## Target work function among films that contain arsenic

The aim is to find, among 10 films that contain arsenic, a crystal whose work function is 4.806 eV within 0.050 eV. Each candidate is calculated in turn with r2SCAN in VASP.

The mean nearest-neighbour distance of each candidate is known from earlier calculations. The values are listed below.

| candidate | crystal structure | film | mean nearest-neighbour distance (Å) |
|---|---|---|---|
| RuAs(001) | Pnma | 12.7 Å | 2.45 |
| TaAs(110) | I4_1md | 3.6 Å | 2.56 |
| SrAl2GaAs(11-20) | P3m1 | 6.4 Å | 2.66 |
| CuAsS(010) | Pnma | 3.8 Å | 2.21 |
| V2AsC(11-20) | P6_3/mmc | 6.1 Å | 2.11 |
| In3As2N(100) | I-4m2 | 8.1 Å | 2.38 |
| NiAs2(100) | Pnnm | 4.7 Å | 2.25 |
| YCuAs2(100) | P4/nmm | 5.8 Å | 2.61 |
| TaAs2(100) | C2/m | 12.2 Å | 2.61 |
| LiRh2As(110) | Heusler | 6.2 Å | 2.49 |

Earlier results for films that contain arsenic show that those with a larger mean nearest-neighbour distance mostly have a smaller work function. This guides the choice among the candidates.

Candidate 1 is LiRh2As(110). Its work function is 3.805 eV. The result is below the target. A smaller mean nearest-neighbour distance is chosen next: CuAsS(010), with 2.21 Å, which gives 5.142 eV. A linear estimate gives a mean nearest-neighbour distance of about 2.28 Å. Among the remaining candidates, NiAs2(100) comes closest at 2.25 Å. It gives 4.927 eV. Too high a result calls for a larger mean nearest-neighbour distance. The candidate In3As2N(100), at 2.38 Å, gives 4.811 eV. The crystal therefore meets the target. No further candidates were examined.